# Finding a target density among crystals of three elements

Sought here is a crystal among 13 crystals of three elements with a density of 6.03 g/cm³, within 0.30 g/cm³. Values come from PBEsol in CP2K, one candidate at a time.

Known values of mean atomic mass for the candidates are as follows.

```
candidate                  mean atomic mass (u)
AlGaO3 (R32)                              28.94
ZnMoO4 (P2/c)                             37.55
ZrGeO4 (C2/m)                             37.98
InAlSb2 (P-4m2)                           96.33
AlW2C (P6_3/mmc)                         101.67
Al3CuAg (P3m1)                            50.47
LiAl2Ir (Heusler)                         63.28
Hf2SN (P4/mmm)                           100.76
HfGaNi (P-62m)                           102.30
HfSiSe (P4/nmm)                           95.18
Sn4Se3S (Pm-3m)                           92.98
MoSiC2 (P6_3mc)                           37.01
GeSnO3 (cubic perovskite)                 47.87
```

Guiding the choice is a trend from earlier results for crystals of three elements: those with a higher mean atomic mass mostly have a higher density. The first candidate is LiAl2Ir, and its density comes out as 7.75 g/cm³. With the value too high, GeSnO3 is tried next for its lower mean atomic mass of 47.87 u. Result: 5.98 g/cm³. This is the crystal that was looked for. It meets 6.03 g/cm³, and the search needed two runs.